### The mean nearest-neighbour distance of Li3AgBrCl3 (I4mm) as a function of strain along [110] under uniaxial stress

The question here is which strain along [110] under uniaxial stress gives Li3AgBrCl3 (I4mm) a mean nearest-neighbour distance of 2.5079 Å, within 0.0010 Å, and we settled it with PBE calculations in the unnamed plane-wave code. Calculations are available only at -2, -1, 0, +1 and +2 %, so the answer is limited to these settings.

At 0 %, the starting point, the result is 2.5171 Å.

The value so far is too high, and since stretching a crystal usually moves its atoms apart, the next run moved to −2 %, which gave 2.5083 Å. With this the target of 2.5079 Å is met within the tolerance, and the search is complete.